### Adjustment of share of As replaced by Sb to reach a specified lattice parameter b for Al4GaAs3P2 (Imm2)

A target lattice parameter b of 4.1221 Å for Al4GaAs3P2 (Imm2), within 0.0090 Å, is approached by varying the share of As replaced by Sb, with each run computed using MACE-MPA-0 in MACE 0.3.16. Only the settings 0, 16.7, 66.7, 83.3 and 100 % were accessible to the calculations.

The first run, at 100 %, gives 4.1496 Å. The value from the first run at an extreme setting was found to be too high, which left settings on one side only. 66.7 % was taken next and gave 4.0950 Å.

From a straight line through the two most recent results, the target is expected at about 83 %. At 83.3 %, the nearest available setting, 4.1259 Å is obtained. The target of 4.1221 Å is thus met within the tolerance, and no further runs were required.